The question here is which of 9 crystals of space group Pmm2 that contain sulfur has a minimum direct gap of 1.941 eV, to within 0.060 eV. I calculated the minimum direct gap of the candidates one after another with HSE06@PBE, using GPAW. Before these calculations, I had relaxed all structures with PBEsol.

The candidates and their known mean atomic masses are shown in the table below.

```
candidate   mean atomic mass (u)
Mg3ZnSeS3                     39
MgZnHg2S4                     77
MgZnSeS                       50
Zr2ZnPbS6                     65
BeCd2HgS4                     70
Zn4TeSeS2                     67
MgZr2PbS6                     61
Cd6Te2SeS3                    92
ZnCdSeS                       72
```

Among crystals of space group Pmm2 that contain sulfur, a higher mean atomic mass has in earlier calculations mostly gone together with a smaller minimum direct gap, and I relied on this to choose the next candidate. I began with MgZr2PbS6 and found a minimum direct gap of 2.853 eV. This is too high, so I turned to a crystal with a higher mean atomic mass: MgZnHg2S4, whose mean atomic mass is 77 u. It gave 1.609 eV. A straight line through the last two results puts the target at a mean atomic mass of about 73 u. Of the remaining candidates, ZnCdSeS comes closest, at 72 u, and it gave 1.935 eV. This crystal is therefore the one I was looking for.